At what strain along [010] under uniaxial stress does the volume per atom of GaInN2 (Cm) come to 13.906 Å³, within 0.005 Å³? To find out, calculations were run with PBE in VASP 6.6.1. Calculations are available only at the settings 0, +0.5, +1 and +1.5 %.

Starting at 0 %, the calculation produces 13.806 Å³.

The value so far is too low. Since stretching a crystal usually gives it more volume, the next run used +1 %, which gave 13.873 Å³.

A straight line through the last two runs reaches the target at about +1.49 %. The nearest available setting is +1.5 %, which gives 13.906 Å³.

This is close enough to the target of 13.906 Å³, and the search stops.